# The mean nearest-neighbour distance of Al2GaN3 (Cm) as a function of strain along [100] under uniaxial stress

At which strain along [100] under uniaxial stress does the mean nearest-neighbour distance of Al2GaN3 (Cm) reach 1.9060 Å, within 0.0008 Å? We answer this with SevenNet-l3i5 calculations in SevenNet 0.13.0. Only the settings -3.6, -2.4, -1.2 and 0 % are available for runs.

The first run, at -2.4 %, gives 1.9037 Å.

So far the result is too low. We know that stretching a crystal usually moves its atoms apart. This points to -1.2 % as the next setting, which gives 1.9077 Å. The target of 1.9060 Å falls between the results for -2.4 % and -1.2 %. These are neighbouring settings, and no setting between them is available. Neither result is close enough. The nearest is -1.2 %, with 1.9077 Å, and a straight line between the two results reaches the target at roughly -1.7 %.